Task for Si7Ge8Sn (Pm): tune the biaxial strain in the (100) plane until the density hits 4.28 g/cm³, within 0.01 g/cm³. All runs use PBEsol in VASP. The only settings we can calculate are -2, -1, 0, +1 and +2 %.

We start at 0 % and get 4.22 g/cm³.

So far the value is too low, and stretching a crystal usually lowers its density. This points to -2 % as the next setting. It gives 4.33 g/cm³.

A straight line through the last two runs reaches the target at about -1.1 %. The nearest available setting is -1 %, and it gives 4.28 g/cm³.

That lies close enough to 4.28 g/cm³, and the search ends after three runs.

Here are the runs from this entry, in the order they ran.

| strain (%) | density (g/cm³) |
|---|---|
| 0 | 4.22 |
| -2 | 4.33 |
| -1 | 4.28 |